**Biaxial strain in the (100) plane required for a given density of Hf2GeO6 (C2)**

For Hf2GeO6 (C2), the biaxial strain in the (100) plane is varied until the calculated density equals 4.32 g/cm³ within 0.01 g/cm³. All runs use SevenNet-l3i5 in SevenNet 0.13.0. Calculations are available only at the following settings: 0, +1.2, +2.4 and +3.6 %.

A first calculation at 0 % yields 4.63 g/cm³. With the result too high, the next setting is chosen on the side indicated by physics: stretching a crystal usually lowers its density. The run at +1.2 % returns 4.50 g/cm³.

From a straight line through the previous two points, the target should be reached at roughly +2.9 %. The next run, at +2.4 %, gives 4.35 g/cm³. The last step went in the right direction but not far enough. The next run, at +3.6 %, gives 4.32 g/cm³. The result agrees with the target of 4.32 g/cm³ within the tolerance, so no further runs are needed.

A summary of the runs, arranged in the order in which they were made, is given in the following table.

| strain (%) | density (g/cm³) |
|---|---|
| 0 | 4.63 |
| 1.2 | 4.50 |
| 2.4 | 4.35 |
| 3.6 | 4.32 |